### Screening crystals that contain zirconium for a specified density

This experiment searches 12 crystals that contain zirconium for a density of 5.69 g/cm³, with a tolerance of 0.10 g/cm³. The density of each candidate is obtained separately with PBE+U in the unnamed code.

Below is the known mean atomic mass of every candidate.

```
candidate           mean atomic mass (u)
Zr2HfSiO8 (Cmm2)                   43.08
ZrSiO4 (F-43m)                     30.55
Sr2ZrSnO6 (P4/mmm)                 48.12
Ce3ZrO8 (P4/mmm)                   53.30
Zr2SiGeO8 (Cmm2)                   34.26
BaSrZrTiO6 (F-43m)                 46.00
ZrGeO4 (Cmmm)                      37.98
SrCaZr2O6 (Cmmm)                   40.61
BaSrZr2O6 (R3m)                    50.34
Mg2ZrTiO6 (I4/m)                   28.37
ZrHfO4 (P-4m2)                     55.62
Sr2ZrTiO6 (I4/m)                   41.03
```

Earlier work on crystals that contain zirconium shows that a higher mean atomic mass is mostly found together with a higher density, and this is used to direct the search.

The search starts with ZrSiO4, which gives 2.14 g/cm³. Too low. Moving to a higher mean atomic mass, the search takes Ce3ZrO8, whose mean atomic mass is 53.30 u, and obtains 6.80 g/cm³. A straight line through the last two results puts the target at a mean atomic mass of about 47.88 u. Of the remaining candidates, Sr2ZrSnO6 (48.12 u) comes nearest, and it gives 5.63 g/cm³. The result matches the target of 5.69 g/cm³, so this crystal is the one looked for, found after three runs.